### Finding the biaxial strain in the (001) plane at which ZrHfO4 (Pc) reaches a target mean nearest-neighbour distance

Calculations with rVV10 in VASP are used to determine the biaxial strain in the (001) plane at which the mean nearest-neighbour distance of ZrHfO4 (Pc) equals 2.0744 Å, within a tolerance of 0.0005 Å. Only the settings -1.5, -1, -0.5 and 0 % can be used in the calculations.

Starting at 0 %, the value comes out as 2.0811 Å. The value obtained so far is too high. Since stretching a crystal usually moves its atoms apart, the next run uses −0.5 %, which gives 2.0779 Å.

The last two runs suggest, by a linear estimate, a setting of about −1.05 %. The closest one available is −1 %, and it yields 2.0743 Å. Since this is within the tolerance, the search is complete.

The following table records each of the preceding runs, arranged in the order in which they were made.

```
strain (%)	mean nearest-neighbour distance (Å)
0	2.0811
-0.5	2.0779
-1	2.0743
```